Which strain along [0001] under uniaxial stress gives Te (P3_121) the volume per atom we want?

The task is to find the strain along [0001] under uniaxial stress at which Te (P3_121) has a volume per atom of 36.302 Å³, within 0.020 Å³. I use HSE06 in VASP for the calculations. You can choose among -1, -0.5, 0, +0.5 and +1 %, since these are the settings at which runs can be done.

I begin with +0.5 %, which yields 36.123 Å³. The result falls short of the target, and a single run gives no direction. I therefore try −0.5 %, which yields 36.316 Å³. This meets the target of 36.302 Å³ within the tolerance, and the search stops.